Among 10 crystals that contain gallium, we want one whose formation energy comes to -0.79 eV/atom, within 0.02 eV/atom. Calculations run one candidate at a time with SevenNet-0 in SevenNet.

For each candidate, the mean nearest-neighbour distance from earlier calculations is as follows.

```
candidate    structure  mean nearest-neighbour distance (Å)
Ga2SbP            P3m1                                 2.45
Ti4Ga2FeCo5       Amm2                                 2.47
Al2GaInSb4       I-42m                                 2.72
Sc2AlGaInN5       Imm2                                 2.15
GaInSe2           I222                                 2.69
Ga2SbP3          I-4m2                                 2.43
Ga3SbP4            R3m                                 2.42
Ga6Sb2AsP3          Pm                                 2.43
Al2Ga3InN6        P3m1                                 1.95
Al2Ga3BN6           Cm                                 1.81
```

Past results for crystals that contain gallium point the way: a larger mean nearest-neighbour distance has mostly come with a higher formation energy, and the choice follows from that.

1. First up is Ga2SbP, with a formation energy of -0.22 eV/atom.
2. The value lies above the target, and Al2Ga3BN6, whose mean nearest-neighbour distance of 1.81 Å is smaller, is tried next. The result is -0.79 eV/atom.

So this is the one, and no further candidates need checking.